Goal: among 8 single layers, find one with an ionisation energy of 4.51 eV (tolerance 0.05 eV). Each candidate is calculated separately in VASP 6.6.1 at the PBE+SOC level. Geometries come from an earlier relaxation with PBE. Known band gap values for the candidates, from earlier calculations:

| candidate | band gap (eV) |
|---|---|
| GeS | 1.70 |
| GeO2 | 2.96 |
| GeS2 | 1.38 |
| GeSe | 1.12 |
| GeSe2 | 0.57 |
| GeTe | 0.81 |
| WMoTe4 | 0.85 |
| GeSnO2 | 2.26 |

For single layers, earlier results link a larger band gap with a higher ionisation energy in most cases. Candidates are picked with this in mind. Beginning with GeSnO2 gives 5.42 eV. The result is above target. Next comes GeS, whose band gap is smaller at 1.70 eV, and it gives 5.07 eV. Linear estimate: target at a band gap near 0.80 eV. Of the remaining candidates, GeTe at 0.81 eV comes closest. Result: 4.19 eV. Drawing a straight line through the two latest points gives a band gap of roughly 1.13 eV. GeSe, with 1.12 eV, is nearest and yields 4.51 eV. It meets the target of 4.51 eV. This is the crystal sought.